# A search among single layers that contain sulfur for a given electron affinity

Among 13 single layers that contain sulfur, one with an electron affinity of 5.08 eV, within 0.10 eV, is sought. Calculations with MS2 in GPAW 26.7.0 are run one candidate at a time. Before these calculations, the structures had been relaxed with PBE. Earlier calculations give the band gap of each candidate. The table lists these values.

<table>
<tr><th>candidate</th><th>band gap (eV)</th></tr>
<tr><td>Ge4Se3S</td><td>1.322</td></tr>
<tr><td>GeSnSe2S2</td><td>0.516</td></tr>
<tr><td>Ge2SeS</td><td>1.451</td></tr>
<tr><td>VReS4</td><td>1.160</td></tr>
<tr><td>HfSnS4</td><td>0.710</td></tr>
<tr><td>GeBiSbS4</td><td>1.124</td></tr>
<tr><td>Hf3TeS5</td><td>1.109</td></tr>
<tr><td>SiGeSe2S2</td><td>0.350</td></tr>
<tr><td>HfS2</td><td>1.563</td></tr>
<tr><td>GeS</td><td>1.876</td></tr>
<tr><td>WMoS4</td><td>1.721</td></tr>
<tr><td>Ge4SeS3</td><td>1.640</td></tr>
<tr><td>WMoSe2S2</td><td>1.581</td></tr>
</table>

Among single layers that contain sulfur, a larger band gap mostly goes with a smaller electron affinity. This follows from earlier results and guides the search.

We start with SiGeSe2S2, which gives 5.82 eV. The value exceeds the target. GeSnSe2S2, whose band gap is larger at 0.516 eV, is calculated next. It gives 5.59 eV. Joining the last two results by a straight line points to a band gap near 0.884 eV. HfSnS4 is nearest among those left, with 0.710 eV, and gives 6.22 eV. The result for HfSnS4 went the wrong way. The band gap is clearly not the only factor. The search goes on. Since the value is too high, we move to a larger band gap. The candidate is VReS4 (1.160 eV), which gives 4.61 eV. A straight line through the last two results puts the target at a band gap of about 1.029 eV. Of the candidates left, Hf3TeS5 comes nearest, with 1.109 eV. It gives 4.99 eV. This crystal meets the target. The search took five runs.